# Finding the strain along [010] under uniaxial stress that gives HfSnS3O (Cm) a chosen minimum direct gap

At which strain along [010] under uniaxial stress does HfSnS3O (Cm) reach a minimum direct gap of 0.874 eV, within 0.005 eV? We answer this with r2SCAN calculations in VASP 6.6.1. The available settings are 0, +1.2, +2.4 and +3.6 %, and runs are limited to these.

At 0 %, the first result is 0.800 eV. Because the first run already sat at one end of the range and came out too low, the search can only move to one side. With +1.2 %, the result is 0.839 eV. Next, a linear estimate: about +2.3 %. The nearest available setting is +2.4 %, and it gives 0.874 eV. That is close enough to the target of 0.874 eV, and the search stops here.